For TaSi3C4 (P3m1), I searched for the share of Ta replaced by Zr that gives a lattice parameter c of 10.7998 Å, within 0.0100 Å. The runs used SevenNet-l3i5 in SevenNet. The runs are limited to 0, 33.3, 66.7 and 100 %.

I started at 33.3 %. That gives 10.6227 Å. The value is below the target. With a single run the direction is unclear, so I tried 66.7 %. That gives 10.7145 Å. A linear estimate through the last two runs points to about 98 %. 100 % is the nearest setting available, and it gives 10.8052 Å. That result meets the target within the tolerance. No further runs are needed.